Tuning the mean nearest-neighbour distance of BaO (NiAs type) through the biaxial strain in the (11-20) plane

The task is to find the biaxial strain in the (11-20) plane at which BaO (NiAs type) has a mean nearest-neighbour distance of 2.71 Å, to within 0.01 Å, using calculations with HSE06 in VASP 6.6.1. You are limited to the settings -2.4, -1.6, -0.8 and 0 %, and no runs can be made at values in between.

We begin with a run at 0 %, which gives 2.74 Å.

Our current result is too high, and we know that stretching a crystal usually moves its atoms apart. This tells us which side of the range to search, and the next run, with -0.8 %, gives 2.71 Å. This meets the target of 2.71 Å within the tolerance, and the search is complete.